The aim was to find the strain along [110] under uniaxial stress for which the volume per atom of Na2LaNdO4 (I-4m2) equals 15.543 Å³ within 0.004 Å³. All runs used PBEsol in VASP. Calculations are available only at the following settings: 0, +1, +2 and +3 %.

The first setting, 0 %, gives a value of 15.488 Å³. It is known that stretching a crystal usually gives it more volume. As the value so far was too low, the search moved to +2 %, where the result was 15.544 Å³.

This agrees with the target of 15.543 Å³ within the tolerance, and the search ends after two runs. By interpolation, the setting that would give exactly 15.543 Å³ is estimated at about +1.96 %.